Ionisation energy of films that contain gallium: search for a target value

The search looks among 10 films that contain gallium for one with an ionisation energy of 6.33 eV, within 0.07 eV. Candidates are calculated one by one with PBEsol in SIESTA 5.4.2. Earlier calculations provide the mean nearest-neighbour distance of all candidates. They are listed here.

```json
[
  {"candidate": "GaAs(10-10)", "crystal structure": "wurtzite", "film": "3.4 Å", "mean nearest-neighbour distance (Å)": 2.44},
  {"candidate": "GaInBiAs(11-20)", "crystal structure": "P3m1", "film": "6.5 Å", "mean nearest-neighbour distance (Å)": 2.58},
  {"candidate": "GaSb(110)", "crystal structure": "–", "film": "9 Å, Sb at the surface", "mean nearest-neighbour distance (Å)": 2.66},
  {"candidate": "Ga2O3(100)", "crystal structure": "C2/m", "film": "11.9 Å", "mean nearest-neighbour distance (Å)": 1.88},
  {"candidate": "Ga2InSbAs2(11-20)", "crystal structure": "P3m1", "film": "6.4 Å", "mean nearest-neighbour distance (Å)": 2.55},
  {"candidate": "GaCuSe2(110)", "crystal structure": "I-42d", "film": "5.9 Å", "mean nearest-neighbour distance (Å)": 2.39},
  {"candidate": "MgScGa(110)", "crystal structure": "–", "film": "9 Å, Sc at the surface", "mean nearest-neighbour distance (Å)": 2.73},
  {"candidate": "GaInSb2(11-20)", "crystal structure": "P3m1", "film": "6.7 Å", "mean nearest-neighbour distance (Å)": 2.71},
  {"candidate": "GaInSbAs(11-20)", "crystal structure": "R3m", "film": "6.6 Å", "mean nearest-neighbour distance (Å)": 2.59},
  {"candidate": "GaInO3(10-10)", "crystal structure": "P6_3/mmc", "film": "5.7 Å", "mean nearest-neighbour distance (Å)": 1.97}
]
```

Earlier data on films that contain gallium show that the ionisation energy is mostly lower where the mean nearest-neighbour distance is larger. This holds for films that contain gallium and directs the search. The first candidate is GaAs(10-10), with an ionisation energy of 5.22 eV. Since the value is below the target, GaInO3(10-10) is chosen for its smaller mean nearest-neighbour distance of 1.97 Å. Its result is 6.33 eV. This is the crystal that was looked for, and the search ends.